### Determination of the biaxial strain in the (001) plane at which ZrNiGe2 (Pmn2_1) reaches a specified density

The question addressed here is what biaxial strain in the (001) plane gives ZrNiGe2 (Pmn2_1) a density of 7.27 g/cm³, within 0.01 g/cm³. It is answered by a sequence of PBE calculations in VASP 6.6.1. Calculations are available only at the following settings: 0, +0.5, +1 and +1.5 %.

The initial setting is +1 %, and the corresponding result is 7.31 g/cm³.

So far the result is too high. It is known that stretching a crystal usually lowers its density. The search therefore moves to +1.5 %, which yields 7.26 g/cm³. The target is thus met at +1.5 %, with a value of 7.26 g/cm³. The search took two runs.